# Searching crystals of space group I4mm for a wanted volume per atom

Out of 9 crystals of space group I4mm, we want the one with a volume per atom of 19.5 Å³, within 0.6 Å³. Calculations use PBEsol in GPAW and treat one candidate at a time. The following table gives the known mean atomic mass of each candidate.

| candidate | mean atomic mass (u) |
|---|---|
| Ba4BiSb | 146.68 |
| GaCuSn | 83.99 |
| ReW3O12 | 58.11 |
| RbNaNiF4 | 34.73 |
| Cu8SiGe3 | 62.86 |
| InNiSi | 67.20 |
| Ba4I3ClF4 | 86.79 |
| SrCuSnO4 | 47.70 |
| BaIn2AuGe | 127.31 |

In earlier work on crystals of space group I4mm, crystals with a higher mean atomic mass mostly had a larger volume per atom. We rely on this trend, within crystals of space group I4mm, to pick the next candidate.

Starting with ReW3O12, we find a volume per atom of 13.7 Å³.

With the value too low, the next choice is GaCuSn, which has a higher mean atomic mass of 83.99 u and gives 17.9 Å³.

Drawing a straight line through the last two results, we expect the target at a mean atomic mass of roughly 93.85 u. We take Ba4I3ClF4 (86.79 u) and obtain 27.3 Å³.

The search ends here without a match. From the results so far and the rule we used to guide the search, the crystal we want should have a mean atomic mass between 83.99 u and 86.79 u, but none of the untried candidates falls in that range. The closest result was that of GaCuSn, at 17.9 Å³.